This experiment determines, with PBEsol in VASP 6.6.1, the pressure at which Si2Sn3Pb3 (Pmm2) has a mean nearest-neighbour distance within 0.0020 Å of 2.7017 Å. No setting other than 0, 0.5, 1 and 2 GPa can be used in the runs.

At 0 GPa the first result is 2.7387 Å. At this stage the result is too high, and pressure usually brings the atoms closer together. Setting 0.5 GPa is therefore run next. It gives 2.7286 Å. A straight line through the last two runs reaches the target at about 1.83 GPa. The nearest available setting is 2 GPa, which gives 2.7012 Å. That lies within the tolerance, and no further runs are needed.